Search over pressure for the target elastic constant C12 of Pd (fcc)

The goal is the pressure that brings the elastic constant C12 of Pd (fcc) to 224.1 GPa, with a tolerance of 2.0 GPa. The runs use PBEsol in Quantum ESPRESSO 7.5. For this question, the workflow performs runs at 0, 2, 4, 6 and 8 GPa and at no intermediate setting.

At 0 GPa, the first calculation yields 183.9 GPa. Because the first run already sits at an extreme setting and its value is too low, the search can only move in one direction. The next run takes 4 GPa and yields 203.8 GPa.

The last two runs, joined by a straight line, point to roughly 8.1 GPa. At 8 GPa, the nearest available setting, the result is 223.2 GPa. With the result inside the tolerance around the target of 224.1 GPa, the search finishes after three runs.

For reference, the following table lists the runs described above in chronological order.

```
pressure (GPa)  C12 (GPa)
0                   183.9
4                   203.8
8                   223.2
```